Search over share of In replaced by Ga for the target formation energy of Y3AlIn4N8 (C222)

For Y3AlIn4N8 (C222), we vary the share of In replaced by Ga and calculate the formation energy with SevenNet-l3i5+D3(BJ) in SevenNet until it meets −0.8667 eV/atom, within 0.0060 eV/atom. Only the settings 0, 25, 50, 75 and 100 % are available for runs.

At 75 %, the first calculation yields −0.8340 eV/atom.

This is too high, and one run does not show which way to move, so the second run goes to 50 %. It gives −0.7638 eV/atom.

The result moves away from the target, so we reverse the direction and run at 100 %, obtaining −0.8652 eV/atom.

The result matches the target of −0.8667 eV/atom within the tolerance, and the search stops after three runs.